### Searching crystals of three elements for a target effective hole mass

We look for a crystal with an effective hole mass of 5.54 mₑ, allowing 0.20 mₑ, among 12 crystals of three elements. One candidate at a time is calculated with PBEsol in FLEUR MaX-R8.1. All structures were first relaxed with PBE. Only then were the listed properties calculated, with a different method.

The following table collects the band gap of the candidates from earlier calculations.

```json
[
  {"candidate": "MgZnSe2 (Cmmm)", "band gap (eV)": 1.652},
  {"candidate": "LuAgO2 (R-3m)", "band gap (eV)": 0.626},
  {"candidate": "HfTiO4 (I-4m2)", "band gap (eV)": 2.199},
  {"candidate": "LaLuO3 (I4/mcm)", "band gap (eV)": 2.269},
  {"candidate": "NaBiO2 (C2/m)", "band gap (eV)": 1.529},
  {"candidate": "Pb3SeS2 (I4/mmm)", "band gap (eV)": 0.340},
  {"candidate": "LaTaO4 (P-4m2)", "band gap (eV)": 2.036},
  {"candidate": "SrPbF4 (R-3m)", "band gap (eV)": 4.527},
  {"candidate": "Ca3In2N4 (C2/c)", "band gap (eV)": 0.790},
  {"candidate": "HfSnO4 (Cmmm)", "band gap (eV)": 2.076},
  {"candidate": "Bi2SeO2 (I4/mmm)", "band gap (eV)": 0.324},
  {"candidate": "Si3SnO8 (Immm)", "band gap (eV)": 3.199}
]
```

To choose among the candidates, we use what earlier results for crystals of three elements show: a larger band gap mostly comes with a larger effective hole mass. We begin with Si3SnO8. Its effective hole mass comes out as 1.39 mₑ. Because this is too low, we try SrPbF4, which has a larger band gap (4.527 eV), and obtain 5.50 mₑ. SrPbF4 meets the target with 5.50 mₑ, after two runs.